**Picking a crystal by effective hole mass among crystals of four elements**

The goal is an effective hole mass of 1.7 mₑ, within 0.1 mₑ. There are 11 crystals of four elements to choose from, and each is calculated with LDA in VASP only when needed. From earlier calculations, the minimum direct gap is already known for each candidate:

| candidate | minimum direct gap (eV) |
|---|---|
| Sc2Al3GaN6 (P3m1) | 1.77 |
| HfTiPb2O6 (P4/m) | 2.05 |
| GaInGeO4 (R3m) | 1.67 |
| Mg5CdTe3S3 (P3m1) | 0.72 |
| MgZn3CdS5 (R3m) | 1.63 |
| CsPbBr2F (P4/mmm) | 1.45 |
| Ga3In2As3P2 (R3m) | 0.41 |
| SiGeSnN4 (P2_1/m) | 1.92 |
| SrLi2GeS4 (I-42m) | 1.88 |
| AlIn2AsP2 (Imm2) | 1.03 |
| TiZnMoO6 (Cm) | 2.08 |

The choice is guided by earlier results for crystals of four elements, where a larger effective hole mass is mostly found together with a larger minimum direct gap.

We start with MgZn3CdS5. Its effective hole mass comes out as 0.5 mₑ. That is too low, so the next candidate should have a larger minimum direct gap: TiZnMoO6, with 2.08 eV. It gives 2.1 mₑ. A straight line through the last two results puts the target at a minimum direct gap of about 1.97 eV. Among the candidates left, SiGeSnN4 comes nearest (1.92 eV), and it gives 1.7 mₑ. That is within the tolerance, so this crystal is the answer, found after three runs.